The aim was a volume per atom of 29.079 Å³ for Na2IBr (P4/mmm), within 0.040 Å³, by adjusting the biaxial strain in the (001) plane. All runs were PBE+D3(BJ) calculations in CP2K. The set-up only allows runs at -1.5, -1, -0.5 and 0 %, so I can't check any intermediate values.

I started at 0 %, which gave 29.341 Å³. Because stretching a crystal usually gives it more volume, a value that is too high tells you which side of the range to search. I therefore went to −1 % and got 28.845 Å³. A straight line through the last two runs reaches the target at about −0.53 %. The nearest available setting is −0.5 %, which gave 29.093 Å³. This meets the target of 29.079 Å³. The answer is therefore −0.5 %, with 29.093 Å³, found in three runs.